The question for Al2GaIn2As5 (R3m) is at which biaxial strain in the (11-20) plane its mean nearest-neighbour distance reaches 2.4753 Å, within 0.0020 Å. I am answering it with PBE+D3(BJ) calculations in CP2K. I have set up calculations at -3, -2, -1 and 0 % only. Settings between these values are not possible.

At 0 % I get 2.4919 Å.

The value so far was too high. Since stretching a crystal usually moves its atoms apart, I moved to -1 %, on the side this points to, and obtained 2.4766 Å.

With that, the target of 2.4753 Å is met within the tolerance, after two runs in total.